The aim is to find the pressure that gives BaSnO3 (cubic perovskite) a mean nearest-neighbour distance of 2.21 Å, within 0.01 Å. This is worked out with a series of calculations using PET-OMAD-S in UPET 0.3.1. Results can be obtained for 0, 5, 10 and 20 GPa and nothing in between.

A first calculation at 0 GPa yields 2.23 Å. Physics gives a clear hint here, since pressure usually brings the atoms closer together. As the value so far is too high, the next step is 5 GPa, which yields 2.21 Å. That is close enough, and the search ends.